For Li6SeC (P-6m2), the pressure is varied until the lattice parameter c reaches 6.8883 Å within 0.0200 Å, with each run calculated by r2SCAN in VASP. At settings other than 0, 3, 6 and 9 GPa, no runs could be done.

We start at 0 GPa, which gives 7.3625 Å. Up to this point the value was too high. It is known that pressure usually shortens the lattice parameters, so the search moved to 3 GPa and obtained 7.1434 Å.

A linear estimate from the last two runs puts the target at about 6.5 GPa, so the next run is at 6 GPa, the nearest setting available. It gives 7.0007 Å. From a straight line through the last two runs, the target should be reached near 8.4 GPa. The run at 9 GPa, the nearest available setting, gives 6.8863 Å. This meets the target within the tolerance, which ended the search.